Search over biaxial strain in the (100) plane for a target density of AlGaIn2O6 (Cm)

Goal: the biaxial strain in the (100) plane at which the density of AlGaIn2O6 (Cm) reaches 5.72 g/cm³, within 0.01 g/cm³. Calculations use PBE in VASP. The available settings are -0.5, 0, +0.5 and +1 %. No others can be run.

The first run is at +1 %. It gives 5.69 g/cm³. Current value: too low. Since stretching a crystal usually lowers its density, the search moves toward 0 %. The run at 0 % gives 5.75 g/cm³. A straight line through the last two runs reaches the target at about +0.50 %. The nearest available setting is +0.5 %. It gives 5.72 g/cm³. This lies within the tolerance. The search ends.

Each run from the steps above is listed here. The order is the order of the runs.

| strain (%) | density (g/cm³) |
|---|---|
| 1 | 5.69 |
| 0 | 5.75 |
| 0.5 | 5.72 |